At which share of Si replaced by Ge does the density of VCoSi (half-Heusler) reach 6.80 g/cm³, within 0.08 g/cm³? This was determined with PBEsol calculations in VASP 6.6.1. Only the settings 0, 25, 50, 75 and 100 % were accessible in the calculations.

At 75 %, the initial value is 7.13 g/cm³. Because the value is too high and one point alone gives no direction, the next run is placed at 100 %. It yields 7.50 g/cm³. The linear estimate based on the last two runs is about 53 %. Running at the nearest available setting, 50 %, yields 6.75 g/cm³. The result meets the target of 6.80 g/cm³ within the tolerance, which ends the search.